For NaBF4 (Cmcm), which strain along [001] under uniaxial stress brings the mean nearest-neighbour distance to 1.569 Å? We accept a result within 0.001 Å. Calculations are done with MACE-MPA-0+D3(BJ), using MACE. The setting is limited to a fixed set. It can take -1.2, 0, +1.2 and +2.4 %, and nothing in between.

The search begins at +2.4 %, where the value is 1.576 Å. The value so far is too high. Since stretching a crystal usually moves its atoms apart, the next setting is 0 %. It gives 1.563 Å.

Draw a straight line through the last two points. It hits the target near +1.1 %. The next run is at +1.2 % and gives 1.569 Å. Close enough. The search stops after three runs.

The table lists all runs described above, in the order they were made.

| strain (%) | mean nearest-neighbour distance (Å) |
|---|---|
| 2.4 | 1.576 |
| 0 | 1.563 |
| 1.2 | 1.569 |